At which share of Se replaced by S does the lattice parameter c of WSe2 (P6_3/mmc) come to 13.03 Å, within 0.02 Å? I settle this with rev-vdW-DF2 calculations in VASP. The set of settings I can compute is fixed to 0, 12.5, 50, 87.5 and 100 %, and no other setting can be checked.

My first calculation is at 0 %, with a result of 13.09 Å. The first run, at the extreme end of the available settings, gave a result that was too high, so only the settings on one side of it remain. I continue with 50 %, which gives 12.86 Å. The linear estimate from the last two runs is about 13 %. The closest setting is 12.5 %. It gives 13.03 Å. The result lies within the tolerance. I end the search after three runs.

Below, the runs described in this protocol are given in the order in which I made them.

```
share replaced (%)	c (Å)
0	13.09
50	12.86
12.5	13.03
```